We looked for the biaxial strain in the (001) plane that brings the volume per atom of MgZnO2 (Pmn2_1) to 11.71 Å³, with a tolerance of 0.01 Å³, using PET-MAD-S 1.6 in UPET. The calculations could be done at -0.8, 0, +0.8 and +1.6 % only.

We started at 0 % and got 11.81 Å³. So far the value is too high. We know that stretching a crystal usually gives it more volume, so the next step was -0.8 %, which gave 11.71 Å³. We stopped here, since this result is within the tolerance. In total the search took two runs.